Among 8 films with (101) faces, a crystal with a work function of 3.749 eV is sought, within a tolerance of 0.050 eV. Each candidate is calculated in turn, with r2SCAN in the unnamed code. The candidates and their mean nearest-neighbour distance, as obtained in earlier calculations, are as follows.

```
candidate       crystal structure                     film  mean nearest-neighbour distance (Å)
Nb8Ru(101)                      –   9 Å, Nb at the surface                                2.650
Ta3WMo2(101)               P4/mmm                   12.1 Å                                2.712
CuO(101)                 P4_2/mmc                   10.2 Å                                1.872
Al3CuRu2(101)              P4/mmm                   11.4 Å                                2.497
WGe2(101)                  I4/mmm                   12.3 Å                                2.644
Ta3V13Pt2(101)                  –  11 Å, Ta at the surface                                2.531
Zr2Fe(101)                 I4/mcm                   10.4 Å                                2.553
Nb4Sn3(101)                I4/mmm                   10.6 Å                                2.814
```

Among films with (101) faces, a larger mean nearest-neighbour distance has in earlier results mostly gone with a smaller work function, and the selection is made accordingly.

The search began with Ta3V13Pt2(101). Its work function came out as 3.826 eV.

The result exceeds the target. The next candidate is therefore Zr2Fe(101), whose mean nearest-neighbour distance is larger at 2.553 Å. Its result was 3.775 eV.

The result matches the target of 3.749 eV, so this is the crystal that was looked for. The search took two runs.